The target is an elastic constant C44 of 155 GPa, within 6 GPa, among 12 crystals that contain nitrogen. Each candidate is calculated separately with PET-OMat-S in UPET.

The formation energy of the candidates, taken from earlier calculations, is listed below.

```
candidate           formation energy (eV/atom)
Hf3TiNb2N6 (P-3m1)                      -1.532
Nb2CrN3 (P-6m2)                         -0.865
ScAl2GaN4 (P-42m)                       -1.189
Ga7P5N2 (R3m)                           -0.268
MgSnN2 (P-4m2)                          -0.385
Au4BrN (P-43m)                           0.491
Ni3AgN (Pm-3m)                          -0.001
Zr3HfCN3 (R3m)                          -1.622
ScAl3Ga2N6 (P3m1)                       -1.140
ZrHfMo4N6 (R3)                          -0.789
Zr2Ru3N5 (R-3m)                         -0.469
AlInSbN (P3m1)                          -0.009
```

The choice is guided by earlier results for crystals that contain nitrogen: where the formation energy is higher, values of elastic constant C44 are mostly lower.

For Ga7P5N2, the first candidate, the elastic constant C44 is 46 GPa. Too low. Moving to a lower formation energy, the next candidate is ScAl2GaN4 (-1.189 eV/atom), which yields 103 GPa. That is too low, so a crystal with a lower formation energy comes next: Zr3HfCN3, with -1.622 eV/atom. It gives 157 GPa. This crystal is the one looked for, found after three runs.